### Finding the biaxial strain in the (0001) plane that gives Na2WSnO6 (R-3) a chosen band gap

What biaxial strain in the (0001) plane brings the band gap of Na2WSnO6 (R-3) to 4.813 eV? We accept anything within 0.010 eV and find it with HSE06@PBE calculations in GPAW. One thing to keep in mind is that the structures were relaxed with PBEsol before these calculations were done. The settings we can run are -1.5, -0.75, 0, +0.75 and +1.5 %, and those are the only ones available to us.

At -0.75 %, our first calculation comes out at 4.761 eV.

The result is too low, and we need a second point to know which way to move. At -1.5 % we get 4.816 eV. Close enough, so no further runs are needed.